Search over biaxial strain in the (001) plane for a wanted volume per atom of ZnInSiN3 (Cc)

Calculations with r2SCAN in VASP were used to find the biaxial strain in the (001) plane at which ZnInSiN3 (Cc) has a volume per atom of 11.86 Å³, within 0.03 Å³. The settings at which runs are possible are limited to -1.2, 0, +1.2 and +2.4 %.

At −1.2 %, the first run gave 11.65 Å³. The run so far gave a value that is too low, and stretching a crystal usually gives it more volume. This points towards 0 %, which was run next and gave 11.85 Å³. This agrees with the target of 11.86 Å³ within the tolerance. In total, two runs were made.